## A search among crystals that contain nitrogen for a chosen band gap

The task: among 10 crystals that contain nitrogen, find one with a band gap of 5.25 eV, within 0.07 eV. Each candidate is calculated in turn with RPBE in SIESTA 5.4.2. Each crystal structure was first relaxed with PBE, then used in these calculations.

The table lists the known mean atomic mass of each candidate:

```
candidate          mean atomic mass (u)
Y9Sc2InN12 (C2/m)                    49
HfN (zinc blende)                    96
TaNb3N4 (Cmmm)                       64
ScInN2 (R-3m)                        47
WMoN2 (P3m1)                         77
Si2N2O (Cmc2_1)                      20
YAl2Ga4InN8 (Cm)                     41
Al2Ga2AsP2N (Cm)                     43
Ga2B2PN3 (Cm)                        29
Ga3InN4 (P3m1)                       48
```

Among crystals that contain nitrogen, a higher mean atomic mass mostly goes with a smaller band gap. Earlier results show this. We use it to pick the next candidate.

Candidate one is Y9Sc2InN12. Its calculated band gap is 0.52 eV. Below target, so the search turns to a lower mean atomic mass. Si2N2O has 20 u and gives 5.23 eV. It meets the tolerance. This crystal is the answer, found after two runs.